The density of states near the Fermi level of FeNi (Pmma) should come to 0.781 states/eV per atom, within 0.006 states/eV per atom. I searched for the thickness of a film with (001) faces that does this, using PBEsol in the unnamed plane-wave code. The calculations can only be done at 4.3, 8.6, 12.9 and 17.2 Å, so those are the values to pick from.

The starting point was 4.3 Å, which gave 0.699 states/eV per atom.

The first run used a setting at one end of the range, and its value was too low. So only settings on one side are left. Next I tried 8.6 Å. It gives 0.779 states/eV per atom.

This lies within the tolerance of the target. The search took two runs.